**Searching crystals of the Cu3Au type for a given linear thermal expansion coefficient at 300 K**

For 12 crystals of the Cu3Au type I look for a linear thermal expansion coefficient at 300 K of 9.5 ×10⁻⁶/K, allowing 0.5 ×10⁻⁶/K. The linear thermal expansion coefficient at 300 K is calculated in VASP 6.6.1 with PBEsol, one candidate after another. The following table collects the shear moduli of the candidates, taken from earlier calculations.

| candidate | shear modulus (GPa) |
|---|---|
| Pt3Pb | 51.68 |
| CuAu3 | 36.28 |
| Cu3Rh | 49.84 |
| YPt3 | 87.57 |
| ZrAl3 | 71.30 |
| PtRh3 | 155.46 |
| LuAl3 | 69.77 |
| InPd3 | 48.79 |
| MgPd3 | 48.21 |
| LuTl3 | 16.78 |
| InAu3 | 18.27 |
| Pd3Ru | 99.03 |

I choose candidates with the help of earlier results for crystals of the Cu3Au type: in these, the shear modulus and the linear thermal expansion coefficient at 300 K mostly move in opposite directions, so a higher shear modulus points to a smaller linear thermal expansion coefficient at 300 K. For ZrAl3, the first candidate, the result is 11.3 ×10⁻⁶/K. That is too high, so I turn to a crystal with a higher shear modulus: YPt3, whose shear modulus is 87.57 GPa. It gives 9.7 ×10⁻⁶/K. This crystal meets the target of 9.5 ×10⁻⁶/K, so the search ends here.